Calculations with PET-OMat-S in UPET 0.3.1, made for one candidate at a time, are to find which of 13 crystals that contain tellurium has a longitudinal speed of sound of 3.35 km/s, within 0.06 km/s. For all candidates, the mean atomic mass is known beforehand. It is listed below.

| candidate | structure | mean atomic mass (u) |
|---|---|---|
| ZnCd7Te8 | P3m1 | 117.1 |
| Mg4As2Te | P-6m2 | 53.5 |
| Sn2Pb2TeSe2S | P4/mmm | 121.2 |
| MnCuTe2 | P4/mmm | 93.4 |
| ZnAgAuGeTe4 | I-4 | 119.2 |
| InTlTe2 | I4/mcm | 143.6 |
| Cd6Te2SeS3 | P31m | 92.1 |
| HgPbTe2 | P4/mmm | 165.7 |
| Hg4TeSeS2 | P3m1 | 134.1 |
| Mg6Te5Se | P31m | 71.9 |
| Sm2TeS2 | P-3m1 | 98.5 |
| Zn7CdTe4Se2S2 | Pm | 81.4 |
| Mg3ZnTe2SeS | Pm | 63.1 |

For crystals that contain tellurium, previous results indicate that the longitudinal speed of sound is mostly lower where the mean atomic mass is higher. The search uses this to select candidates.

The search starts with Mg3ZnTe2SeS, which gives 4.13 km/s. Too high a result calls for a higher mean atomic mass. The choice falls on Sm2TeS2, whose mean atomic mass is 98.5 u, and it gives 3.89 km/s. Since the value is too high, Sn2Pb2TeSe2S is chosen next for its higher mean atomic mass of 121.2 u. It yields 3.32 km/s. The value matches 3.35 km/s within the tolerance, so this is the crystal sought.